Target: a c-axis lattice thermal conductivity at 300 K of 34.37 W/(m K) for GaAlP2 (P-4m2), within 0.30 W/(m K). Calculations with PET-OMat-S in UPET search over strain along [100] under uniaxial stress. Available settings for runs: -1.5, 0, +1.5 and +3 %, and none in between.

At 0 %, the result is 36.20 W/(m K). That is too high, and one run does not show which way to go. A second run at +3 % gives 32.44 W/(m K). The last two runs, joined by a straight line, point to about +1.5 %. +1.5 % is the closest available and gives 34.36 W/(m K). The result lies within tolerance, and the search is complete after three runs.

The table below lists each run in the order it was made.

| strain (%) | c-axis lattice thermal conductivity at 300 K (W/(m K)) |
|---|---|
| 0 | 36.20 |
| 3 | 32.44 |
| 1.5 | 34.36 |